Step by step: choosing the pressure for a wanted volume per atom in FeB3N4 (P-6m2)

In this example, the question is at which pressure the volume per atom of FeB3N4 (P-6m2) reaches 9.55 Å³, within 0.03 Å³. To answer it, we run calculations with GFN1-xTB in tblite. For this question, the allowed settings are 0, 0.5, 1 and 1.5 GPa. A run at any other setting is not possible.

As a first run, we take 0 GPa. This gives 10.16 Å³. So far the value is too high. Since pressure lowers the volume per atom, the next setting should lie on the side this points to, so we try 1 GPa. It gives 9.72 Å³. From the last two runs, a linear estimate puts the target at roughly 1.39 GPa. We take 1.5 GPa, the nearest available setting, and obtain 9.56 Å³. That is within the tolerance of the target, so the search is finished.